## Which biaxial strain in the (0001) plane gives the wanted basal-plane lattice thermal conductivity at 300 K for CdS (wurtzite)

The basal-plane lattice thermal conductivity at 300 K of CdS (wurtzite) should come to 14.73 W/(m K), within 0.05 W/(m K). The question is which biaxial strain in the (0001) plane achieves this. Runs with PBEsol in VASP are used to find out. Settings are fixed in advance. They are 0, +0.5, +1 and +1.5 %, and runs are possible at these only.

The search starts at +0.5 %. The result is 14.18 W/(m K). The value is too low. With only one run, the right direction is unclear. The second run, at +1 %, gives 14.52 W/(m K). The last two runs suggest, on a straight line, a setting of about +1.31 %. The nearest available one is +1.5 %. At +1.5 %, the value is 14.70 W/(m K). The target is met. The search ends here, after three runs.

This table repeats each run described above. The rows keep the original order.

```
strain (%)  basal-plane lattice thermal conductivity at 300 K (W/(m K))
0.5                                                               14.18
1                                                                 14.52
1.5                                                               14.70
```